This search looks for the biaxial strain in the (0001) plane that brings the density of MgTi2ZnO6 (R3) to 4.422 g/cm³, to within 0.006 g/cm³, using rigid-ion Morse calculations in LAMMPS. The workflow accepts -0.5, 0, +0.5 and +1 % as settings and no others.

At -0.5 %, the first run yields 4.498 g/cm³. The result is too high, and because stretching a crystal usually lowers its density, the search moves to +0.5 %. This run gives 4.435 g/cm³. The direction was right, the step too small. Continuing to +1 % gives 4.404 g/cm³. Between +0.5 % and +1 % the result passes the target of 4.422 g/cm³, but both values stay outside the tolerance and no further setting is available. The best result is 4.435 g/cm³, at +0.5 %. A straight line through the two results reaches the target at about +0.71 %.